# Searching among crystals of three elements for a wanted mean nearest-neighbour distance

We search 10 crystals of three elements for a mean nearest-neighbour distance of 2.4736 Å, within 0.0300 Å, running r2SCAN in VASP for one candidate at a time. Here are the candidates with their known mean atomic masses:

| candidate | structure | mean atomic mass (u) |
|---|---|---|
| SiSnC2 | R3m | 42.7 |
| HfSnS4 | I2_12_12_1 | 70.9 |
| Zn2PbO4 | Cmmm | 57.4 |
| Ti2TaCo6 | C222 | 70.0 |
| Si5GeSn2 | P3m1 | 56.3 |
| NaCdCl3 | cubic perovskite | 48.4 |
| ZrCrO3 | Pnma | 38.2 |
| TaRu2Sn | Heusler | 125.4 |
| Cd3PbTe4 | R3m | 131.9 |
| SrCuO2 | Cmcm | 45.8 |

We choose candidates with one rule in mind: in earlier results for crystals of three elements, those with a higher mean atomic mass mostly had a larger mean nearest-neighbour distance. The first candidate is ZrCrO3, with a mean nearest-neighbour distance of 2.0124 Å. That's too low, so next is a crystal with a higher mean atomic mass: HfSnS4, at 70.9 u. It gives 2.4856 Å. The result is close enough to 2.4736 Å, so we have found the crystal we were after.